Picking a crystal from crystals that contain carbon by its mean nearest-neighbour distance

Which of 15 crystals that contain carbon had a mean nearest-neighbour distance of 2.1133 Å, within 0.0100 Å? To find out, we calculated the mean nearest-neighbour distance of one candidate at a time, using PBE in CP2K. The mean atomic mass of each candidate was known beforehand and is listed below.

```
candidate	structure	mean atomic mass (u)
ZrSi3Ge2C2	P3m1	43
Hf2VCN2	P3m1	75
TaNbC2	Pmmn	74
NbVC2	C2/m	42
V2CN	R-3m	32
ZnCr4SiC2	P-6m2	41
TaW3CN3	Cm	98
Si6GeC3	Cm	28
Si2Ge2SnC	P3m1	55
ZrHf3SiCN2	P1	87
Ti2VCN2	C2	31
VSiC2	P6_3mc	26
Ta2NbCN2	P-6m2	82
Sc3CdC	Pm-3m	52
ZrHfNb3CN4	Imm2	62
```

From earlier results we knew that, for crystals that contain carbon, the mean nearest-neighbour distance mostly rose with the mean atomic mass. So when we needed a larger mean nearest-neighbour distance, we looked at candidates with a higher mean atomic mass. As the first candidate we took Ta2NbCN2. The result was 2.2372 Å. The result was above the target. We therefore picked Si2Ge2SnC, with a lower mean atomic mass of 55 u, and got 2.2133 Å. Too high. We moved to a crystal with a lower mean atomic mass and chose ZnCr4SiC2, at 41 u. Its result was 2.1149 Å. The value lay within the tolerance, so this crystal was the one, and the search was complete after three runs.